Strain normal to the plane of GaInSbP (Pmm2) as a function of biaxial strain in the (100) plane

The biaxial strain in the (100) plane at which the strain normal to the plane of GaInSbP (Pmm2) reaches 1.3 %, within 0.2 %, is sought by calculations with r2SCAN in VASP. The available settings are limited to -2.4, -1.2, +1.2 and +2.4 %.

A first run is made at -2.4 % and gives 1.6 %. Because a crystal that is stretched in a plane usually gets thinner across it, and the value so far is too high, the search was moved to -1.2 %. A value of 0.8 % was found. Between the adjacent settings -2.4 % and -1.2 % the result passes 1.3 %, but neither run is within the tolerance. The search therefore ends with no setting found. 1.6 %, for -2.4 %, is the closest value, and a straight line between the two results reaches 1.3 % at about -1.9 %.